Search over 8 sheets that contain magnesium for an electron affinity of 4.9 eV, to within 0.1 eV. Calculations: PBE+D3(BJ) in the unnamed plane-wave code, one crystal at a time.

Earlier calculations already give the band gap of every candidate. Listed below.

```
candidate	form	band gap (eV)
MgSn2O3	single layer	2.1
MgAl2H8	2 layers	4.6
MgCl2	parallel, Cl over a deeper Cl	5.9
MgCdI4	4 layers	2.3
MgZnH4O4	3 layers	2.6
MgCdCl4	3 layers	4.0
MgSbSe3	2 layers	1.0
MgAu2SiS4	2 layers	1.8
```

For sheets that contain magnesium, a larger band gap has mostly gone with a smaller electron affinity in earlier results. This guides the choice here.

Began with MgCdCl4 and got 3.8 eV. Since the last result is too low, tried MgCdI4 (a smaller band gap, 2.3 eV) and got 4.0 eV. That is below the target. Moved to a smaller band gap with MgSbSe3, at 1.0 eV. Result: 4.9 eV. This crystal meets the target of 4.9 eV. Search ended after three runs.